The aim is to find the biaxial strain in the (0001) plane that brings the volume per atom of SrCeO3 (P3m1) to 15.10 Å³, to within 0.05 Å³. Each run is a calculation with PBE in the unnamed plane-wave code. Calculations are available only at -4.5, -3, -1.5 and 0 %.

The first run, at 0 %, gives 15.67 Å³. The value found up to this point is too high. Stretching a crystal usually gives it more volume, so the search moves to −1.5 %, where the result is 15.44 Å³. The direction was right, but the step was too short. A run at −3 %, further along, gives 15.20 Å³. That moved toward the target without reaching it. The next run goes further, to −4.5 %, and gives 14.96 Å³. Neither −4.5 % nor −3 % gives a result within the tolerance, even though they are neighbours and the target of 15.10 Å³ lies between their results. The closer one is −3 %, at 15.20 Å³. A straight-line estimate puts the target at about −3.6 %.